Among 13 crystals of the CsCl type, the aim was to find one whose density is 13.7 g/cm³, give or take 0.3 g/cm³. Each candidate was calculated in turn with PW91, using VASP. The mean atomic mass of every candidate is already known and is listed below.

| candidate | mean atomic mass (u) |
|---|---|
| RhGe | 87.8 |
| TaRu | 141.0 |
| CoPd | 82.7 |
| NbMo | 94.4 |
| HfPt | 186.8 |
| TiZn | 56.6 |
| TaMo | 138.4 |
| TaSi | 104.5 |
| TiSe | 63.4 |
| AlNi | 42.8 |
| MnAu | 126.0 |
| CoRh | 80.9 |
| TiFe | 51.9 |

Earlier results for crystals of the CsCl type show that those with a higher mean atomic mass mostly have a higher density, and I used that to guide the choice.

For TaRu, the first candidate, the density came out as 14.6 g/cm³. With the result too high, I turned to MnAu, which has a lower mean atomic mass (126.0 u), and obtained 12.6 g/cm³. Going by a straight line through the last two results, the target should lie at a mean atomic mass near 134.2 u. I chose TaMo (138.4 u), the closest of those not yet tried, and got 13.6 g/cm³. So this is the crystal in question, and the search ended after three runs.